Target: a lattice parameter a of 8.952 Å for W2MoS9 (Cmmm), within 0.004 Å, reached by adjusting the pressure. Each run is a PBEsol calculation in GPAW. Only the settings 0, 0.5, 1 and 2 GPa can be used for runs.

The search begins at 0 GPa, which gives 9.036 Å. So far the result is too high. It is known that pressure usually shortens the lattice parameters. The next setting was therefore 0.5 GPa, which gave 9.015 Å.

A linear estimate from the last two runs puts the target near 2.00 GPa. The closest setting available is 2 GPa, which gives 8.953 Å. The target of 8.952 Å is met within the tolerance. The search is complete after three runs.